### Which biaxial strain in the (0001) plane brings Mg2TiGeO6 (R3) to the wanted volume per atom?

We calculate the volume per atom of Mg2TiGeO6 (R3) with rigid-ion Morse in LAMMPS 22 Jul 2025 at several values of the biaxial strain in the (0001) plane, and stop when it reaches 10.42 Å³ within 0.03 Å³. We restrict the search to 0, +1.2, +2.4 and +3.6 %, since the setup allows runs at these settings only.

Our first run uses 0 % and returns 10.24 Å³.
The current value is too low, and stretching a crystal usually gives it more volume. The next run therefore uses +2.4 % and returns 10.59 Å³.
A straight line through the last two runs reaches the target at about +1.2 %. The nearest available setting is +1.2 %, and it gives 10.41 Å³.
This falls within the tolerance, which completes the search in three runs.